We're looking through 10 crystals of four elements for a mean nearest-neighbour distance of 2.054 Å, with a tolerance of 0.040 Å. The mean nearest-neighbour distance of each candidate is calculated with PET-MAD-S 1.6+D3(BJ) in UPET as we go.

Here is the mean atomic mass of each candidate, which is already known:

```json
[
  {"candidate": "Al3GaAsP3", "structure": "Cm", "mean atomic mass (u)": 39.8},
  {"candidate": "AlGa3In4N8", "structure": "Pm", "mean atomic mass (u)": 50.5},
  {"candidate": "Bi2Sb2Se3S3", "structure": "Pm", "mean atomic mass (u)": 99.5},
  {"candidate": "Sc2TiPbO6", "structure": "R32", "mean atomic mass (u)": 44.1},
  {"candidate": "Sr2ScVO6", "structure": "I4/m", "mean atomic mass (u)": 36.7},
  {"candidate": "Bi6Te3Se4S2", "structure": "Cm", "mean atomic mass (u)": 134.4},
  {"candidate": "Rb2InAgCl6", "structure": "Fm-3m", "mean atomic mass (u)": 60.6},
  {"candidate": "GaInAg2Te4", "structure": "I-4", "mean atomic mass (u)": 113.8},
  {"candidate": "HfSi2SnO8", "structure": "Cmmm", "mean atomic mass (u)": 40.1},
  {"candidate": "AlB3P2N2", "structure": "P2_1/m", "mean atomic mass (u)": 18.7}
]
```

Here is what guides the choice: among crystals of four elements, a higher mean atomic mass mostly goes with a larger mean nearest-neighbour distance, going by earlier results.

First up is Rb2InAgCl6, at 2.758 Å. That is too high, so a crystal with a lower mean atomic mass comes next: AlB3P2N2, with a mean atomic mass of 18.7 u. It gives 1.710 Å. If the change between the last two results were linear, the target would sit at a mean atomic mass of about 32.5 u. Among those left, Sr2ScVO6 is closest at 36.7 u. It gives 2.040 Å. Here we have it: this crystal is the one we wanted.